**Searching among crystals of space group Pm for a chosen minimum direct gap**

The question is which of 10 crystals of space group Pm has a minimum direct gap within 0.050 eV of 0.614 eV. Calculations with HSE06@PBE in GPAW 26.7.0 are made for one candidate after another. Structural relaxation preceded these calculations and was done with r2SCAN+D3(BJ). The following table lists the mean atomic mass, which is known for every candidate.

```
candidate    mean atomic mass (u)
W3MoSeS7                    79.24
W4Se5S3                    102.20
Bi2Sb2Te5Se                137.85
Mo2TeSe2S                   84.92
W4TeSe7                    117.98
In8Te3Se3S2                100.15
ZrPtSe2S2                   84.73
Mo4Te6SeS                  105.04
W2Mo2Se7S                   95.37
ZrHfSn2S8                   63.63
```

Within crystals of space group Pm, earlier results show a trend. Those whose mean atomic mass is higher mostly have a minimum direct gap that is smaller. This trend guides which candidate is taken next.

The first candidate is Mo2TeSe2S. Its minimum direct gap comes out as 1.397 eV. Since the result is too high, W4TeSe7 is chosen next for its higher mean atomic mass of 117.98 u. It yields 1.557 eV. The result for W4TeSe7 runs against the expected trend. Thus the mean atomic mass is not the only factor. Since the result lies above the target, a crystal with a higher mean atomic mass is taken next: Bi2Sb2Te5Se, at 137.85 u, which gives 0.632 eV. This value is within the tolerance. The search thus ends after three runs with this crystal.